## Search over biaxial strain in the (001) plane for a target volume per atom in Cd5HgS6 (Cm)

The biaxial strain in the (001) plane is sought at which Cd5HgS6 (Cm) has a volume per atom of 25.228 Å³ (tolerance 0.030 Å³). Runs are done with Stillinger-Weber in LAMMPS. Runs can only be made at the following settings: 0, +0.5, +1 and +1.5 %.

A first run at 0 % gives a value of 24.884 Å³. The result so far is too low, and stretching a crystal usually gives it more volume. On that basis the search continues with +0.5 %, which returns 25.064 Å³. The last two runs, joined by a straight line, point to roughly +0.96 %. Run at +1 %: 25.243 Å³. This is within tolerance of the target, and the search ends.

The table below lists all runs described above, in the order in which they were made.

| strain (%) | volume per atom (Å³) |
|---|---|
| 0 | 24.884 |
| 0.5 | 25.064 |
| 1 | 25.243 |